Finding a crystal with a given Debye temperature among crystals of space group Pmm2

Using PBEsol in GPAW 26.7.0, we look for a crystal with a Debye temperature of 175.02 K, within 10.00 K, among 11 crystals of space group Pmm2. The candidates are calculated one by one.

We already know the mean atomic mass of all candidates. They are listed below.

| candidate | mean atomic mass (u) |
|---|---|
| ZnCdTeSe | 96.09 |
| Zn3CdTe3Se | 96.29 |
| Al8SbAs7 | 53.88 |
| Mo2AsP | 74.45 |
| NaYSO | 39.99 |
| Al3GaSbAs3 | 62.15 |
| B4SbAsP2 | 37.73 |
| ScZrTaV | 92.02 |
| Cd4Te3S | 108.06 |
| MgGeCS | 35.25 |
| Al4As3P | 45.46 |

Earlier results tell us something useful here: among crystals of space group Pmm2, the Debye temperature is mostly lower when the mean atomic mass is higher. The choice of candidates follows this trend.

1. The first candidate is ZnCdTeSe, and its Debye temperature comes out as 202.72 K.
2. The value is too high, so we choose Zn3CdTe3Se, which has a higher mean atomic mass of 96.29 u. The calculation gives 215.17 K.
3. The result for Zn3CdTe3Se moved away from the target, against the rule of thumb. So the mean atomic mass is not all that counts. We continue the search. Since we are above the target, we move to a higher mean atomic mass and try Cd4Te3S, with a mean atomic mass of 108.06 u. This gives 172.44 K.

That meets the target of 175.02 K within the tolerance, so this is the crystal we wanted.